This search concerns Mn5FeSn2 (Amm2) and its density. The target is 8.56 g/cm³, with a tolerance of 0.03 g/cm³. The setting to vary is the biaxial strain in the (010) plane, and the runs use PET-OMat-S in UPET. We can run calculations at the following settings only: -2.4, -1.2, 0, +1.2 and +2.4 %.

The search starts at 0 %. The result is 8.45 g/cm³. The last value was too low. It is known that stretching a crystal usually lowers its density. We therefore try -1.2 %. With this setting the result is 8.58 g/cm³. This value is close enough to 8.56 g/cm³. The search ends after two runs. Exactly 8.56 g/cm³ would lie at about -1.02 %. This follows from interpolating between the runs.